At which biaxial strain in its plane does the band gap of GaInS2 (single layer) reach 1.507 eV, within 0.040 eV? Calculations with WC in FLEUR MaX-R8.1 answer this. The crystal structures had been relaxed with PBE before these calculations. Runs can only be done at -2, -1, 0, +1 and +2 %. Nothing in between is available.

We start at -2 % and obtain 2.103 eV.

With the first run at an extreme setting giving too high a value, there was only one way to go, and -1 % was run next, giving 1.904 eV.

A straight line through the last two runs reaches the target at about +1.0 %. The nearest available setting is +1 %, which gives 1.522 eV.

That is close enough to the target of 1.507 eV, so the search stops here after three runs.